Finding the strain along [010] under uniaxial stress that gives AlGa3O6 (Cm) a chosen volume per atom

For AlGa3O6 (Cm), the strain along [010] under uniaxial stress is sought at which the volume per atom comes to 9.98 Å³ (within 0.01 Å³). The runs use PET-MAD-S 1.6+D3(BJ) in UPET 0.3.1. The accessible settings are limited to -2, -1, 0, +1 and +2 %.

The first run, at 0 %, gives 10.10 Å³. -2 % is chosen next, because the value is too high and stretching a crystal usually gives it more volume. It gives 9.99 Å³. The target 9.98 Å³ is met within the tolerance, and the search ends.